The task is to find the biaxial strain in the (0001) plane that gives Zr2Hf2C3N (R-3m) an in-plane stress of 11.8 GPa within 1.0 GPa. Each run is a PBE calculation in CP2K. Runs are restricted to the following settings: -2.4, -1.2, +1.2 and +2.4 %.

The first run, at −2.4 %, gives −13.8 GPa. So far the value is too low. The next setting follows from the fact that more stretching needs more tensile stress, which points to −1.2 %. Its result is −6.6 GPa. Linearly, the last two runs point to about +1.9 %. The nearest setting is +2.4 %, and the calculation there gives 11.7 GPa. That is within the tolerance, so the search stops here.